## Minimum optical phonon frequency of BaMgSe2 (R-3m) as a function of pressure

Search over pressure for BaMgSe2 (R-3m). Target minimum optical phonon frequency: 89.90 cm⁻¹ ± 0.80 cm⁻¹. Method PBE, program VASP. Only 0, 2, 4 and 6 GPa are open for calculation.

Starting at 6 GPa: 106.12 cm⁻¹. Too high on the first run, which already used an extreme setting. The search can only continue on the opposite side. 2 GPa gives 95.79 cm⁻¹.

Straight-line estimate: −0.3 GPa. Next run at 0 GPa, the nearest available, returns 89.34 cm⁻¹. The target is met within tolerance after three runs. No further runs.

The table gives all runs described here, in chronological order.

```
pressure (GPa)  min. optical phonon at Γ (cm⁻¹)
6                                        106.12
2                                         95.79
0                                         89.34
```